# A survey of crystals that contain sulfur in pursuit of a target band gap

Here, 11 crystals that contain sulfur are candidates for a band gap of 4.225 eV, with a tolerance of 0.100 eV. Their band gaps are calculated singly with G0W0@PBE, run in VASP, until one fits. Relaxation of the crystal structures preceded these calculations and was carried out with PBEsol.

The table below gives the known mean atomic mass of every candidate.

```
candidate	structure	mean atomic mass (u)
MgS	wurtzite	28.18
MgCdSeS	Pmm2	61.94
SnS2	I-42d	60.94
LaYS3	P3m1	64.80
Sc2CS	P3m1	33.50
Zr2HfTiS4O4	C2	50.09
Cd2SeS	R3m	83.96
La3BePS4	P-43m	65.00
GeS2	I-42d	45.58
SbSI	P2_1/m	93.57
SiS2	I-42d	30.74
```

For crystals that contain sulfur, earlier work suggests a general tendency: where the mean atomic mass is higher, the band gap is mostly smaller. The search makes use of this.

Beginning with MgCdSeS, the band gap is found to be 2.788 eV. Too low, then. Moving to a lower mean atomic mass leads to Sc2CS (33.50 u), for which the calculation returns 2.073 eV. Despite its mean atomic mass, Sc2CS leaves the value further from the target than before. The guide is imperfect, and the search goes on from here. With the value below the target, MgS is chosen for its lower mean atomic mass of 28.18 u. Its result is 5.131 eV. The target should lie near a mean atomic mass of 29.76 u, by a straight line through the last two results. SiS2 has 30.74 u, the nearest value left. The calculation gives 4.266 eV. With this value close to 4.225 eV, the search has found its crystal after four runs.